This search runs through 13 crystals of three elements, one PBE calculation in GPAW at a time, until a band gap of 1.28 eV, within 0.06 eV, turns up. A prior relaxation with PBEsol fixes the crystal structures used here. Below, each candidate appears with its known mean atomic mass.

| candidate | structure | mean atomic mass (u) |
|---|---|---|
| Ni2P2O7 | P2_1/c | 26 |
| GaIn3P4 | P-43m | 67 |
| BeSe4S | I-4 | 59 |
| Al2InP3 | P3m1 | 44 |
| Al2PN | P4/mmm | 25 |
| YAg2P2 | I4/mmm | 73 |
| HfSiC2 | R3m | 58 |
| Ga2Hg3Pt3 | Pmm2 | 166 |
| ZrTiS4 | Cmmm | 45 |
| GeSn3O8 | Cmmm | 46 |
| ZrHfAl6 | I4mm | 54 |
| ScGaN2 | Pmmn | 36 |
| NaMgF3 | cubic perovskite | 21 |

Earlier results for crystals of three elements show that those with a higher mean atomic mass mostly have a smaller band gap. This trend guides the choice of candidates.

First up is ZrTiS4, yielding 0.00 eV. To raise the value, we try NaMgF3, with a mean atomic mass of 21 u, which is lower. It returns 6.12 eV. Since the value lies above the target, we choose Al2InP3 for its higher mean atomic mass, 44 u. Its result is 1.32 eV. That matches the target of 1.28 eV, and the search ends after three runs.